Searching crystals that contain cadmium for a target maximum zone-centre phonon frequency without LO shift

The task: find one of 14 crystals that contain cadmium whose maximum zone-centre phonon frequency without LO shift is 370.33 cm⁻¹, within 20.00 cm⁻¹. We calculate candidates one by one with PET-OMat-S in UPET. Earlier calculations give the mean nearest-neighbour distance of each candidate. The table lists them.

```
candidate     structure  mean nearest-neighbour distance (Å)
La2CdCu          P4/mmm                               3.2344
Cd2Co3Ni3N2       P-4m2                               2.0868
Cr2CdS4          spinel                               2.4383
ScVCd2O6         P4/mmm                               2.0623
Cd2PCl             P3m1                               2.5705
CdCo6Hg2Si3        Cmmm                               2.4621
ScAlCdCu          F-43m                               2.8344
ZnCd2Hg2Se5        Imm2                               2.6387
CdAu3        Cu3Au type                               2.9702
MgCdS2              R3m                               2.4936
CdCo2SnO6            R3                               1.9700
CdCo2O3            P3m1                               2.0148
Cd3PbSe4           Amm2                               2.7261
NaCdAu2Ge2         Imm2                               2.7479
```

The choice follows a trend from earlier results for crystals that contain cadmium: a larger mean nearest-neighbour distance mostly comes with a lower maximum zone-centre phonon frequency without LO shift. We start with ScVCd2O6. The result is 776.94 cm⁻¹. Above the target. Next comes ScAlCdCu, with a larger mean nearest-neighbour distance of 2.8344 Å. It gives 279.16 cm⁻¹. The last two results give a linear estimate: a mean nearest-neighbour distance of about 2.6930 Å. We take Cd3PbSe4, at 2.7261 Å, as the nearest remaining candidate. It gives 164.72 cm⁻¹. Cd3PbSe4 breaks the rule of thumb. Its result moves away from the target. The mean nearest-neighbour distance alone does not decide. We continue. We need a higher value, so we move to a smaller mean nearest-neighbour distance. Cr2CdS4 has 2.4383 Å and gives 370.68 cm⁻¹. This crystal meets the target. No further calculation is needed.